### Determination of the strain along [001] under uniaxial stress required for a target transverse strain in Ba3Sn2 (P4_32_12)

For Ba3Sn2 (P4_32_12), the strain along [001] under uniaxial stress required to bring the transverse strain to 0.132 %, within 0.030 %, was established by a series of PBEsol calculations with VASP. The search is limited to the values -1, -0.5, +0.5 and +1 %, at which calculations can be performed.

The first calculation, performed at -1 %, yielded 0.314 %.

The value obtained so far was too high. Since a crystal that is stretched in one direction usually shrinks across it, the search moved to +0.5 %, which gave -0.135 %.

Linear estimation from the last two runs gives approximately -0.39 %. The calculation was therefore performed at -0.5 %, the nearest setting available, and gave 0.147 %.

With this value, the target is reproduced within the tolerance, and the search was terminated.